### YSc2InN4 (I-4m2): the strain along [001] under uniaxial stress that gives a wanted density

We searched for the strain along [001] under uniaxial stress that brings the density of YSc2InN4 (I-4m2) to 5.895 g/cm³ within 0.004 g/cm³, using PBEsol in VASP. The possible settings are -3, -2, -1 and 0 %, and no others.

At -2 %, the starting value is 5.922 g/cm³.

So far the result is too high, and stretching a crystal usually lowers its density. The search therefore moves to -1 %, with 5.895 g/cm³.

The target, 5.895 g/cm³, is met within tolerance, and the search ends.